Which of 11 crystals that contain cadmium has a maximum zone-centre phonon frequency without LO shift of 720 cm⁻¹, within 20 cm⁻¹? The maximum zone-centre phonon frequency without LO shift is calculated for one candidate at a time with MACE-MPA-0 in MACE.

The mean nearest-neighbour distance of each candidate is known from earlier calculations and is listed in the following table.

| candidate | structure | mean nearest-neighbour distance (Å) |
|---|---|---|
| ZrHfCd2O6 | P4/mmm | 2.22 |
| Mg3Zn4CdTe8 | Pm | 2.73 |
| CdSnN2 | R3m | 2.11 |
| VInCd2O6 | C2/m | 2.00 |
| Mg3CdO4 | C2/m | 2.13 |
| ZnGa2In2CdO8 | Pm | 2.03 |
| Zn4CdS5 | I-4m2 | 2.38 |
| LiGa2Cd | P2/m | 2.83 |
| ZnInCdPt | P4mm | 2.78 |
| Cd2RhW | Heusler | 2.84 |
| VCdO3 | Cmmm | 1.93 |

The choice of the next candidate follows a tendency seen in earlier results for crystals that contain cadmium, where a larger mean nearest-neighbour distance mostly goes with a lower maximum zone-centre phonon frequency without LO shift.

Starting with Mg3Zn4CdTe8, we obtain a maximum zone-centre phonon frequency without LO shift of 256 cm⁻¹. Because this is too low, the search moves to ZnGa2In2CdO8, a crystal with a smaller mean nearest-neighbour distance of 2.03 Å. Its result is 588 cm⁻¹. This is too low, so a crystal with a smaller mean nearest-neighbour distance comes next: VCdO3, whose mean nearest-neighbour distance is 1.93 Å. It gives 840 cm⁻¹. A straight line through the last two results puts the target at a mean nearest-neighbour distance of about 1.98 Å. Of the crystals left, VInCd2O6 comes nearest, with 2.00 Å, and gives 716 cm⁻¹. This crystal matches the target of 720 cm⁻¹ within the tolerance and is the one that was looked for.